The question here is at which biaxial strain in the (001) plane the band gap of BiSbTe3 (P2_1/m) reaches 0.437 eV, within 0.007 eV. We answer it with r2SCAN+D4 calculations in VASP. The structures used here were relaxed beforehand with PBE+D3(BJ). You can choose from -1, -0.5, 0, +0.5 and +1 %. Other settings cannot be run.

Running at 0 % first, we obtain 0.375 eV. Too low so far. A second run at +0.5 % will show which direction to take, and it gives 0.338 eV.

A straight line through the last two runs reaches the target at about −0.84 %. The nearest available setting is −1 %, which gives 0.442 eV. This is within the tolerance of the target, so the search stops here.